Which of 9 crystals that contain aluminium attains a minimum direct gap of 4.480 eV, within a tolerance of 0.100 eV? Candidates are calculated in turn, at the G0W0@PBEsol level in VASP. The crystal structures had previously been relaxed with PBEsol. For each candidate, the mean atomic mass is available beforehand, as shown below.

```
candidate  structure  mean atomic mass (u)
ScAlO3      P6_3/mmc                 23.99
Al3Sb2P        I-4m2                 59.24
Al2InP3        I-4m2                 43.62
AlInCu2O4       P2/m                 41.61
AlGa2As3       I-4m2                 65.20
Al2GaInN4      P-42m                 36.82
Al2GaAs3       I-4m2                 58.08
Sc2AlGaN4       P3m1                 30.33
AlGa3Sb4       P-43m                 90.40
```

In earlier results for crystals that contain aluminium, the mean atomic masses and minimum direct gaps have mostly moved in opposite directions, a higher mean atomic mass usually meaning a smaller minimum direct gap. The selection follows this pattern. We begin with Al2GaAs3, which gives 2.050 eV. This is too low, so a crystal with a lower mean atomic mass is taken next: ScAlO3, whose mean atomic mass is 23.99 u. It gives 5.037 eV. Of the candidates not yet calculated, Sc2AlGaN4, with a mean atomic mass of 30.33 u, lies nearest to the linear estimate of 30.35 u. It gives 3.942 eV. The search therefore closes here. For the wanted crystal, the evidence gathered thus far and the guiding rule indicate a mean atomic mass somewhere between 23.99 u and 30.33 u, and no remaining candidate has one in that interval. The nearest value obtained was 3.942 eV, for Sc2AlGaN4.